## Band gap across crystals of space group R-3m that contain fluorine: finding a match to the target

Out of 12 crystals of space group R-3m that contain fluorine, which one has a band gap of 6.763 eV within 0.300 eV? Candidates are calculated one at a time with PBE in FLEUR MaX-R8.1 to answer this. The geometries used here come from an earlier relaxation with PBEsol. The mean atomic mass, known beforehand for all candidates, is given in the table below.

```
candidate  mean atomic mass (u)
LuSF                      75.34
YOF                       41.30
NaHF2                     15.50
BaCaF4                    42.23
LuOF                      69.99
Na2BrF                    36.22
BaCdF4                    54.29
Na2ClF                    25.11
La2CF                     77.21
LuSeF                     90.98
LaOF                      57.97
Cu2PF                     44.27
```

In earlier results for crystals of space group R-3m that contain fluorine, those with a higher mean atomic mass have mostly had a smaller band gap, and this guides the choice here. Na2ClF was calculated first and gives a band gap of 4.320 eV. The value falls short, so the next choice is NaHF2, whose mean atomic mass of 15.50 u is lower. Its result is 6.967 eV. Since this meets the target value 6.763 eV, the search is finished.